The biaxial strain in the (10-10) plane that brings the band gap of CuCSN (R3m) to 3.479 eV ± 0.010 eV is sought, using HSE06 in VASP 6.6.1. Calculations can be set up at -3, -2, -1 and 0 % and at no other settings.

A first calculation at 0 % yields 3.550 eV. The first run already used a setting at the end of the range, and its value came out too high. That leaves only the settings on one side of it, so the next run uses -1 %. It gives 3.480 eV. The target is met within the tolerance, which ends the search.